Among crystals that contain zinc, a crystal with the right effective electron mass

One of 11 crystals that contain zinc is wanted with an effective electron mass of 0.13 mₑ, within 0.01 mₑ. Candidates are calculated one at a time with PBE+D3, using GPAW. All values refer to crystal structures that were relaxed beforehand with PBEsol. For every candidate, the minimum direct gap is known from previous calculations, as the following table shows.

```
candidate	structure	minimum direct gap (eV)
Mg2ZnHgS4	Cm	1.680
CaZn2P2	P-3m1	1.100
Zn4SeS3	P3m1	1.674
Mg2ZnHgTe4	Cm	1.025
Zn4SeS3	Pm	1.882
ZnCdTe2	R3m	0.840
Zn3CdSeS3	R3m	1.546
Zn2Cd2SeS3	P3m1	0.767
MgZnSe2	R3m	1.673
Mg2ZnCdO4	P3m1	0.947
ZnCd2HgS4	P3m1	0.728
```

Earlier results for crystals that contain zinc offer a useful guide: among them, a larger minimum direct gap mostly goes with a larger effective electron mass. That pattern shapes the choice of which candidate to try. For Zn4SeS3 (P3m1), the first crystal tried, the result is 0.16 mₑ. Being too high, the result points towards a smaller minimum direct gap, so Zn3CdSeS3 is tried next. Its minimum direct gap is 1.546 eV, and it yields 0.15 mₑ. That is too high, so the next candidate should have a smaller minimum direct gap: CaZn2P2, with 1.100 eV. It gives 0.33 mₑ. Contrary to the rule of thumb, CaZn2P2 lands further from the target, a reminder that the minimum direct gap does not tell the whole story. The search continues from here. Being too high, the result points towards a smaller minimum direct gap, so Zn2Cd2SeS3 is tried next. Its minimum direct gap is 0.767 eV, and it yields 0.13 mₑ. The result sits close enough to the target to settle the matter, and the search ends with this crystal after four runs.